I want to find the pressure at which the density of C4S3Cl4 (P-1) reaches 2.56 g/cm³, within 0.03 g/cm³, using HSE06+D3(BJ) calculations in the unnamed code. My runs have to be done at one of 0, 1.5, 3 and 4.5 GPa.

Run 1 at 1.5 GPa: 2.30 g/cm³. So far the result is too low. I know that pressure raises the density, so the next setting to try was 3 GPa. It gave 2.45 g/cm³. A straight line through the last two runs reaches the target at about 4.1 GPa. The nearest setting available is 4.5 GPa, which gives 2.57 g/cm³. Good enough: the result is within tolerance, and I made three runs in total.

I list every run so far below, in the order in which it was made.

| pressure (GPa) | density (g/cm³) |
|---|---|
| 1.5 | 2.30 |
| 3 | 2.45 |
| 4.5 | 2.57 |